We now ask which of 9 crystals of three elements has a maximum atomic spin moment of 2.57 μB, within 0.20 μB. The maximum atomic spin moment is calculated with PBE+U in VASP, one candidate at a time. Before starting, it helps to recall the volume per atom of the candidates, known from earlier calculations:

| candidate | volume per atom (Å³) |
|---|---|
| RbMn4F13 (I-4) | 15.8 |
| LiGd2Si3 (P6/mmm) | 19.7 |
| Gd2Ga7Fe (P4mm) | 19.2 |
| BaV2O4 (Pca2_1) | 13.8 |
| Tl2CoO4 (Cmcm) | 14.7 |
| CsCo2O3 (C2/m) | 18.1 |
| Tl3CoF6 (I4/mmm) | 19.0 |
| Li3V6O13 (C2/m) | 11.1 |
| MnAg6O4 (P4_2/nmc) | 15.7 |

Among crystals of three elements, a larger volume per atom has mostly gone together with a larger maximum atomic spin moment in earlier results. This helps us decide which candidate to try next. We start the search with Tl3CoF6 and obtain 3.24 μB. That lies above the target, so we look for a smaller volume per atom. The choice is RbMn4F13, whose volume per atom is 15.8 Å³, and the result is 3.86 μB. With RbMn4F13, the value moved away from the target rather than towards it. The volume per atom alone does not settle the question, so the search continues. Since the value is too high, the next candidate should have a smaller volume per atom. We take BaV2O4, with 13.8 Å³, which gives 1.67 μB. From a linear estimate based on the last two runs, the target should lie at a volume per atom near 14.6 Å³. The closest candidate left is Tl2CoO4, with 14.7 Å³. Its result is 2.65 μB. This crystal is the one we were looking for, so the search ends here.